Goal: a Poisson's ratio of 0.2623 (tolerance 0.0020) for CaLi2GeO4 (I-42m), by adjusting the biaxial strain in the (001) plane. Method: PBEsol in Quantum ESPRESSO. Calculations can be carried out at 0, +1.5, +3 and +4.5 % and at no other setting.

I started at +3 % and obtained 0.2491. With the value too low and only one run done, I chose +4.5 % as a probe. It gave 0.2363. A straight line through the last two runs reaches the target at about +1.5 %. The nearest available setting is +1.5 %, which gave 0.2612. The result lies within the tolerance of the target, so no further runs are needed.